### Screening crystals of four elements for a target density

Among 13 crystals of four elements, a crystal with a density of 6.20 g/cm³, within 0.40 g/cm³, was sought. Candidates were calculated one after another using PET-OMat-S in UPET 0.3.1. The candidates and their known mean atomic mass were as follows.

| candidate | mean atomic mass (u) |
|---|---|
| Al3Ga2As3P2 (Cm) | 50.71 |
| Fe2CoPt2Ru3 (Pmm2) | 108.00 |
| Ti3NbSi4Ge4 (C2) | 53.28 |
| Li4CuAgAs2 (R3m) | 43.63 |
| ZrHf2NbO8 (Amm2) | 55.76 |
| Ta2MoSi5Ge (Cm) | 74.55 |
| NiCuAgSn (Pm) | 87.20 |
| Cr6SiSnB (P-6) | 52.18 |
| MnFeNi2Pt4 (I4/mmm) | 126.06 |
| RbNaNbSe2 (P3m1) | 71.86 |
| BaZrGa2Pb2 (Amm2) | 130.40 |
| Ni2RuMo3Si3 (P3m1) | 65.62 |
| Cs2NaBiCl6 (Fm-3m) | 71.05 |

In earlier results for crystals of four elements, a higher density was mostly found where the mean atomic mass was higher. This trend guided the search.

The first candidate was Li4CuAgAs2, with a density of 4.97 g/cm³. Being too low, the value called for a crystal with a higher mean atomic mass. Ti3NbSi4Ge4, at 53.28 u, was chosen and gave 5.79 g/cm³. The last two results, joined by a straight line, suggested a mean atomic mass of about 58.11 u. The next run was therefore for ZrHf2NbO8, at 55.76 u, and gave 8.25 g/cm³. The search ended without a match. Based on the results so far and the rule that guided the search, the wanted crystal was expected to have a mean atomic mass between 53.28 u and 55.76 u, but none of the untried candidates fell in that range. The closest result was that of Ti3NbSi4Ge4, at 5.79 g/cm³.